Goal: find the biaxial strain in the (010) plane that brings the density of LaYRu6Si4 (Pmmm) to 8.26 g/cm³ within 0.01 g/cm³, using PBEsol calculations in Quantum ESPRESSO 7.5. My runs are limited to -3, -2, -1 and 0 %.

My first setting was 0 %, which gives 8.17 g/cm³. The value so far is too low. Since stretching a crystal usually lowers its density, I moved to -1 %, which gave 8.26 g/cm³. That meets the target within tolerance. I ended the search after two runs.